In this section, 10 crystals of three elements were searched for one with a Debye temperature of 455 K to within 10 K. The runs were made one after another with PBEsol in VASP. Earlier calculations had already given the volume per atom for every candidate. These values are collected below.

| candidate | volume per atom (Å³) |
|---|---|
| Ga5As4P (R3m) | 22.137 |
| SiGeO4 (Cmmm) | 8.623 |
| HfSnO4 (Pmn2_1) | 12.286 |
| TiPdGe (half-Heusler) | 16.975 |
| Cs4Br3Cl (Im-3m) | 37.246 |
| Ga3SbP2 (I-4m2) | 22.684 |
| RbLi3I4 (Pm-3m) | 33.804 |
| BaPdAs (P-6m2) | 25.258 |
| Sr2CuO3 (Immm) | 14.276 |
| RbLiI2 (P4/mmm) | 39.724 |

Previous results had indicated that, among crystals of three elements, a larger volume per atom usually meant a lower Debye temperature, and candidates were chosen with this in view.

Starting with RbLi3I4, the calculation gave 157 K. Too low a value led to Ga5As4P, whose volume per atom of 22.137 Å³ was smaller. The calculation gave 350 K. A linear estimate from the last two results placed the target near a volume per atom of 15.790 Å³. The closest remaining candidate was TiPdGe, with 16.975 Å³, which gave 354 K. The value lay below the target. The next candidate therefore had a smaller volume per atom: Sr2CuO3, with 14.276 Å³, which gave 449 K. This crystal matched the target, and the search was complete after four runs.